This search covers 12 crystals that contain lithium and looks for a formation energy of -2.84 eV/atom within 0.10 eV/atom, using PBEsol as implemented in SIESTA 5.4.2 for one candidate after another.

The table below lists the mean nearest-neighbour distance of each candidate, taken from earlier calculations.

| candidate | mean nearest-neighbour distance (Å) |
|---|---|
| Li2AgF3 (I4/mmm) | 2.0232 |
| LiCuAu (Imma) | 2.6262 |
| Li3Fe3PtO8 (R-3m) | 2.0466 |
| Li4MgP2 (R-3m) | 2.4784 |
| Li2CuGe (F-43m) | 2.5528 |
| LiZnSb (P4/nmm) | 2.7809 |
| LiTiO2 (P4/mmm) | 1.9739 |
| Li2AgCl3 (Immm) | 2.5618 |
| LiN3 (C2/m) | 1.4535 |
| LiGaO2 (P4_12_12) | 1.8758 |
| Li2TaNbO6 (Pmm2) | 1.9485 |
| LiGaTe2 (R-3m) | 2.8639 |

To pick candidates we lean on earlier results for crystals that contain lithium: those with a larger mean nearest-neighbour distance mostly have a higher formation energy.

We start with Li2AgCl3, which gives -1.46 eV/atom. To bring the value down we choose a smaller mean nearest-neighbour distance: LiTiO2 has 1.9739 Å and gives -2.80 eV/atom. The result lies within the tolerance, so this crystal is the one we wanted.